The mean nearest-neighbour distance of ZrWO5 (Pm) is to be brought to 1.875 Å, with a tolerance of 0.001 Å, by varying the biaxial strain in the (100) plane. All values are obtained from PET-MAD-S 1.6 calculations in UPET 0.3.1. The settings at which a calculation may be performed are restricted to -4.5, -3, -1.5 and 0 %.

The search is begun at -1.5 %, where 1.885 Å is found. The next setting is fixed by the observation that stretching a crystal usually moves its atoms apart. As the present value is too high, the run is made at -4.5 %. It gives 1.868 Å. If the last two points are joined by a straight line, the target is met at roughly -3.3 %. At -3 %, the nearest setting that can be used, the result is 1.875 Å. Since this lies within the tolerance, no further run is needed.